The lattice parameter c of InSe (P6_3/mmc) depends on the pressure. We look for the pressure that gives 16.970 Å, within 0.020 Å. For this we run MACE-MPA-0+D3(BJ) calculations in MACE. The runs are limited to 0, 0.5, 1, 1.5 and 2 GPa.

The first run is at 0 GPa. It gives 17.219 Å. The result so far is too high. We know that pressure usually shortens the lattice parameters. So the next run uses 0.5 GPa. It gives 17.079 Å. By a straight line through the last two points, the target lies at about 0.89 GPa. We run at 1 GPa, the nearest setting. This gives 16.964 Å. The value lies within the tolerance. We stop after three runs.